Among 13 crystals of space group P4/nmm, we search for one with a Grüneisen parameter of 1.73 within 0.03. Candidates are computed one by one using PET-OMAD-S in UPET 0.3.1. The table below lists the formation energy of each candidate, known from earlier calculations.

```
candidate  formation energy (eV/atom)
Cu2As                          0.0114
ZrSiS                         -1.3510
HfSnSe                        -0.7649
VRuN                          -0.7231
WMo                           -0.0044
TaSiAs                        -0.5885
NaAlSi                        -0.0885
NaLiSe                        -1.1697
CuW                            0.3028
KNaTe                         -0.9839
TiSiSe                        -0.9691
LaAgPb2                       -0.3822
ScCuAs2                       -0.7593
```

The choice of candidates relies on a trend from earlier results for crystals of space group P4/nmm: a higher formation energy mostly goes with a larger Grüneisen parameter.

The calculation for TiSiSe comes first and returns 1.49. Since the value is too low, TaSiAs is tried next, having a higher formation energy of -0.5885 eV/atom. It yields 1.72. After two runs, TaSiAs is found to give 1.72, which meets the target.